Search for the strain along [111] under uniaxial stress that brings the density of Ba2ZrSnO6 (Fm-3m) to 6.44 g/cm³, within 0.01 g/cm³. The values are calculated with PBE in Quantum ESPRESSO. The set of possible settings is fixed. It consists of -1.5, -0.75, 0, +0.75 and +1.5 %.

A first calculation at 0 % yields 6.49 g/cm³.

Because stretching a crystal usually lowers its density and the current value is too high, the next setting to try is +1.5 %. This yields 6.44 g/cm³. The target was 6.44 g/cm³. This result is within the tolerance, so the search ends.